The question here is at which pressure the density of SnPbO3 (cubic perovskite) reaches 9.4 g/cm³, within 0.1 g/cm³. We answer it with SevenNet-l3i5 calculations in SevenNet 0.13.0. Runs can be done at 0, 3, 6 and 9 GPa, but not at any setting in between or beyond.

Our starting point is 3 GPa, which gives 9.0 g/cm³. Physics helps here: pressure raises the density. As the current value is too low, we move to 9 GPa. The result is 9.4 g/cm³. This lies within the tolerance, and we stop here after two runs.